Target: a strain normal to the plane of −0.250 % for ZrHf4C2N3 (Imm2), within 0.060 %. Calculations with PBE in GPAW 26.7.0 search over biaxial strain in the (001) plane. The search is limited to runs at -1, -0.5, +0.5 and +1 %.

At −0.5 %, the result is 0.281 %.

So far the result is too high, and a crystal that is stretched in a plane usually gets thinner across it. The search therefore moves to +0.5 %: −0.274 %. The result lies within tolerance, and the search is complete after two runs.